We look for a crystal with a formation energy of -0.2831 eV/atom within 0.0600 eV/atom among 10 crystals of four elements. Each candidate gets its own SevenNet-l3i5 calculation in SevenNet 0.13.0. From earlier calculations we already know the mean nearest-neighbour distance of every candidate. The table collects these values.

| candidate | structure | mean nearest-neighbour distance (Å) |
|---|---|---|
| Li4Cd2SnPb | R-3m | 2.900 |
| Al3FeCo2Ni2 | I4mm | 2.464 |
| Zn3Al2Si3N8 | Pm | 1.817 |
| ScInCu2O4 | C2/m | 1.927 |
| Nb2NiPtSi2 | P2_1/m | 2.437 |
| TaIr2MoSi2 | Pmc2_1 | 2.468 |
| HfTaNbSi3 | I4mm | 2.580 |
| Mg2ZrTiO6 | Fm-3m | 2.119 |
| Ti2WMoC4 | C2/m | 2.169 |
| EuAl9PdRh | P-6m2 | 2.616 |

For crystals of four elements, earlier results link a larger mean nearest-neighbour distance mostly to a higher formation energy. We pick candidates with this in mind. First we compute TaIr2MoSi2 and find a formation energy of -0.7106 eV/atom. The value lies below the target, so the next candidate has a larger mean nearest-neighbour distance: EuAl9PdRh at 2.616 Å, giving -0.4987 eV/atom. The result falls short of the target. Next comes Li4Cd2SnPb, whose mean nearest-neighbour distance is larger at 2.900 Å, and it yields -0.3058 eV/atom. With this the target -0.2831 eV/atom is reached, and this crystal is our answer. The search uses three runs.